Here the search runs over 13 crystals that contain bismuth, seeking a minimum direct gap of 1.490 eV within 0.100 eV. We compute one candidate at a time, with HSE06 in the unnamed plane-wave code. Before these calculations, the structures were relaxed using r2SCAN, which is not the method used for the values here. For each candidate the mean atomic mass is known in advance, as shown in the following table.

| candidate | structure | mean atomic mass (u) |
|---|---|---|
| ZrPbBi2O6 | Pmm2 | 81.24 |
| LaAl2BiO6 | R32 | 49.78 |
| Bi4PIO4 | C2/m | 105.78 |
| HfPbBi2O6 | Pmm2 | 89.96 |
| CuBiS2 | Pnma | 84.16 |
| LuAl2BiO6 | P4/mmm | 53.39 |
| ScBiO3 | I4/mcm | 60.39 |
| GaBiO3 | I4/mcm | 65.34 |
| LuBiO4 | C2/c | 74.66 |
| Ba2TaBiO6 | R-3 | 76.06 |
| LaNiBi | half-Heusler | 135.53 |
| BaBiAsO6 | P312 | 57.47 |
| Sc2AlBiO6 | P-6m2 | 42.19 |

The choice is guided by what earlier results show for crystals that contain bismuth, namely that a higher mean atomic mass mostly comes with a smaller minimum direct gap.

We start with ScBiO3, whose minimum direct gap comes out as 2.217 eV.

Too high. The next candidate, Ba2TaBiO6, has a higher mean atomic mass (76.06 u) and gives 3.646 eV.

The result for Ba2TaBiO6 runs against the guide and away from the target, which shows that the mean atomic mass alone does not settle the matter. The search continues. To bring the value down, we pick LaNiBi, whose mean atomic mass of 135.53 u is higher. This yields 1.437 eV.

This result is within the tolerance of the target value, so the search stops, having needed three runs.